**Locating the biaxial strain in the (0001) plane that sets the density of Bi2Se3 (R-3m)**

We searched for the biaxial strain in the (0001) plane at which the density of Bi2Se3 (R-3m) equals 7.52 g/cm³ to within 0.01 g/cm³. All runs used PBE+D3(BJ) as implemented in VASP. No setting other than 0, +1, +2 and +3 % is accessible to the calculations.

The initial run at 0 % resulted in 7.71 g/cm³.

So far the result is too high. It is known that stretching a crystal usually lowers its density. The search therefore moves to +2 %. There the value is 7.59 g/cm³.

A straight line through the last two runs reaches the target at about +3.2 %. The nearest available setting is +3 %, which gave 7.52 g/cm³.

This lies within the tolerance of the target value. No further runs are needed.